The strain normal to the plane of Hg2SeS (P3m1) as a function of the biaxial strain in the (0001) plane

The target is a strain normal to the plane of 2.182 % for Hg2SeS (P3m1), with a tolerance of 0.200 %. The setting to be varied is the biaxial strain in the (0001) plane. All runs use Stillinger-Weber in LAMMPS. Only the settings -2.4, -1.2, +1.2 and +2.4 % can be computed. Values between them are not available.

We begin at −1.2 %. The result is 1.067 %.

So far the result is too low. It is known that a crystal that is stretched in a plane usually gets thinner across it. The search therefore moves to −2.4 %. The value there is 2.162 %. This is within the tolerance. No further run is needed.